Search among crystals of space group P-4m2 that contain selenium for a given phonon-limited electron mobility at 300 K

Aim: find which of 8 crystals of space group P-4m2 that contain selenium has a phonon-limited electron mobility at 300 K of 966 cm²/(V s), within 10 cm²/(V s). The phonon-limited electron mobility at 300 K is calculated with r2SCAN in VASP, one candidate at a time. The mobility also draws on other calculations: HSE06 bands from VASP, and GGA electron–phonon couplings from Quantum ESPRESSO.

For each candidate, earlier calculations provide the band gap. These values are listed below.

```
candidate,band gap (eV)
MgZnSe2,2.44
MgCdSe2,2.04
Be2TeSe,2.28
Mg2TeSe,2.53
AlAgSe2,1.30
Be2SeS,2.98
Cd2TeSe,0.91
Ca2SeS,3.50
```

The choice uses a trend seen before in crystals of space group P-4m2 that contain selenium. Crystals of this kind with a larger band gap mostly have a lower phonon-limited electron mobility at 300 K. The first candidate, Ca2SeS, gives 70 cm²/(V s). The last result is too low, so the search moves to a smaller band gap. AlAgSe2 (1.30 eV) gives 618 cm²/(V s). Below the target. Next candidate: Cd2TeSe, with a smaller band gap of 0.91 eV. Result: 967 cm²/(V s). The result is within the tolerance. This crystal is the answer. The search took three runs.